Which of 11 crystals that contain antimony has a density of 5.3 g/cm³, within 0.1 g/cm³? To find out, the density is calculated with LDA in SIESTA 5.4.2, one candidate at a time.

What is known in advance is the mean atomic mass of each candidate, given in the following table.

```json
[
  {"candidate": "AlB2SbP2 (P3m1)", "mean atomic mass (u)": 39},
  {"candidate": "ScGaSb2 (P3m1)", "mean atomic mass (u)": 90},
  {"candidate": "GeBiSbS4 (R3m)", "mean atomic mass (u)": 76},
  {"candidate": "Li3Sb (Fm-3m)", "mean atomic mass (u)": 36},
  {"candidate": "NbCoSb (half-Heusler)", "mean atomic mass (u)": 91},
  {"candidate": "TaV2SbO10 (Pm)", "mean atomic mass (u)": 40},
  {"candidate": "Ti4Al2BiSb (Pmm2)", "mean atomic mass (u)": 72},
  {"candidate": "ScVAl2Sb2 (F222)", "mean atomic mass (u)": 66},
  {"candidate": "AlIn2Sb2As (P3m1)", "mean atomic mass (u)": 96},
  {"candidate": "Ga4Sb3As (Cm)", "mean atomic mass (u)": 90},
  {"candidate": "GaIn4B3Sb8 (P3m1)", "mean atomic mass (u)": 96}
]
```

Within crystals that contain antimony, earlier results link a higher mean atomic mass to a higher density in most cases. That link steers the choice.

The first candidate is NbCoSb, with a density of 8.9 g/cm³.

The result lies above the target. We move to a crystal with a lower mean atomic mass, Li3Sb (36 u), and get 3.6 g/cm³.

The result lies below the target. We move to a crystal with a higher mean atomic mass, Ti4Al2BiSb (72 u), and get 6.8 g/cm³.

Since the result is too high, the search turns to TaV2SbO10, whose mean atomic mass is lower at 40 u. Its result is 5.3 g/cm³.

That matches the target of 5.3 g/cm³ within the tolerance, so the search ends with this crystal.